Search over pressure for a target minimum direct gap of Si2CO6 (C2)

Runs with PBEsol in Quantum ESPRESSO were carried out on Si2CO6 (C2) to find the pressure that gives a minimum direct gap of 6.61 eV, within 0.03 eV. Only the settings 0, 2.5, 5 and 10 GPa are available for the runs.

A first run was made at 0 GPa, giving 6.32 eV.

The first run used an extreme setting and gave too low a value. The search can therefore proceed in one direction only, and 5 GPa is selected next. The result is 6.61 eV. The tolerance is met, so the search is ended here.